The aim of this numerical experiment is to find, among 9 crystals of space group P1, one whose Young's modulus is 181.50 GPa within 7.00 GPa. The Young's modulus is calculated with PET-OMat-S+D3(BJ) in UPET, one candidate at a time.

The table below gives, for each candidate, the volume per atom obtained in earlier calculations.

| candidate | volume per atom (Å³) |
|---|---|
| Ga4InAs2P3 | 22.226 |
| Al5Ga3Sb7As | 28.235 |
| Hf3Si6Ge3N16 | 12.304 |
| GeSeS | 24.538 |
| Ga5SbAsP3 | 22.186 |
| MgZnIn2Si2N6 | 11.994 |
| Cd2GeSnAsP3 | 24.430 |
| ScAl2Ga2N5 | 9.397 |
| Te7Se5 | 29.137 |

Since earlier results for crystals of space group P1 show a lower Young's modulus mostly accompanying a larger volume per atom, this relation serves as a guide in the search.

1. The calculation for Ga4InAs2P3, the first candidate, yields 101.10 GPa.
2. This is too low, so the next candidate should have a smaller volume per atom. We choose Hf3Si6Ge3N16, whose volume per atom is 12.304 Å³, and obtain 193.08 GPa.
3. Since the result lies above the target, we turn to a crystal with a larger volume per atom, namely Ga5SbAsP3 at 22.186 Å³. It gives 107.74 GPa.

In total, three runs were carried out, and the search ends without locating the wanted crystal. From the trend in the results and the guiding rule, its volume per atom ought to lie between 12.304 Å³ and 22.186 Å³, but the remaining candidates all fall outside this window. The nearest value found belongs to Hf3Si6Ge3N16 and amounts to 193.08 GPa.